Using PBEsol in the unnamed plane-wave code, I looked for the thickness of a film with (11-20) faces at which the electron affinity of ZrZnN2 (P3m1) equals 2.32 eV to within 0.01 eV. The settings available to me were limited to 4.9, 6.5, 8.2 and 9.8 Å.

My first run, at 9.8 Å, gives 2.27 eV. Because I had started at an extreme setting and fallen short, there was only one direction left to go. I moved to 8.2 Å and obtained 2.32 eV. Since this is within the tolerance, there was no need for another run.